Finding the thickness of a film with (010) faces that gives InCdAgSe3 (Cm) a chosen mean nearest-neighbour distance

The aim here is to find the thickness of a film with (010) faces at which the mean nearest-neighbour distance of InCdAgSe3 (Cm) reaches 2.575 Å, to within 0.001 Å. This was done with calculations using MACE-MPA-0+D3(BJ) in MACE 0.3.16. It should be said that runs could only be carried out at 4.3, 6.4, 8.5 and 10.7 Å, and no intermediate settings were considered.

The search began with a run at 4.3 Å, giving 2.570 Å. The first run used the setting at one end of the available range, and the value it gave was too low. This meant that only the settings on one side of it were left to try, so the next run used 6.4 Å, which gave 2.575 Å. This is close enough to 2.575 Å to meet the tolerance, and so the search ended.